The aim was to find the biaxial strain in the (0001) plane that brings the mean nearest-neighbour distance of SiSnC2 (P3m1) to 1.998 Å, within 0.001 Å. The calculations used PET-OMat-S in UPET 0.3.1. No setting other than -1.6, -0.8, 0, +0.8 and +1.6 % is accessible to the calculations.

The starting point was 0 %, which gave 1.986 Å. So far the result is too low. It is known that stretching a crystal usually moves its atoms apart. The search therefore moves to +1.6 %. There the value is 1.998 Å. This lies within the tolerance of the target value. No further runs are needed.